## Search over pressure for a target volume per atom in NaCoO2 (R-3m)

This entry records the search for the pressure at which the volume per atom of NaCoO2 (R-3m) reaches 8.756 Å³, within 0.030 Å³. Each run is a PBEsol calculation performed in VASP. Calculations are available only at the following settings: 0, 2.5, 5, 7.5 and 10 GPa.

Starting at 2.5 GPa, the value obtained is 9.126 Å³. So far the result is too high. It is known that pressure lowers the volume per atom. The search therefore moves to 7.5 GPa, which yields 8.865 Å³. Linear estimation from the two latest results suggests a setting of about 9.6 GPa. The nearest one available, 10 GPa, returns 8.749 Å³. This value meets the target of 8.756 Å³ within the tolerance, which concludes the search.

A complete list of the runs, arranged in the order in which they were made, is given in the table below.

| pressure (GPa) | volume per atom (Å³) |
|---|---|
| 2.5 | 9.126 |
| 7.5 | 8.865 |
| 10 | 8.749 |